**Finding the share of Sb replaced by As at which AlGa2InSb4 (Cm) has the required volume per atom**

The aim is to find the share of Sb replaced by As at which the volume per atom of AlGa2InSb4 (Cm) comes to 25.67 Å³, within 0.30 Å³, using r2SCAN calculations in VASP. The accessible settings are limited to 0, 25, 50, 75 and 100 %, and no intermediate values can be run.

At 100 %, the first run gives 24.12 Å³.

With the first run at the end of the available range and its result too low, all remaining candidates lie on one side. 50 % is tried next and gives 27.24 Å³.

A straight line through the last two runs reaches the target at about 75 %. The nearest available setting is 75 %, which gives 25.65 Å³.

This meets the target of 25.67 Å³ within the tolerance, and no further runs are needed after three runs.